This search seeks the biaxial strain in the (100) plane for which Ge2Se3S (C2) has a volume per atom of 28.75 Å³, with a tolerance of 0.06 Å³. Each run is a PBE calculation performed in Quantum ESPRESSO. Calculations are available only at the following settings: -1, 0, +1 and +2 %.

At 0 %, the initial calculation yields 28.58 Å³. The result up to this point is too low. Given that stretching a crystal usually gives it more volume, the setting +1 % is examined next. It gives 28.87 Å³. Although 28.75 Å³ lies between the results for 0 % and +1 %, which are adjacent among the available settings, neither result falls within the tolerance. Of the two, +1 % comes closest, with 28.87 Å³. Interpolating linearly gives an estimate of about +0.6 %.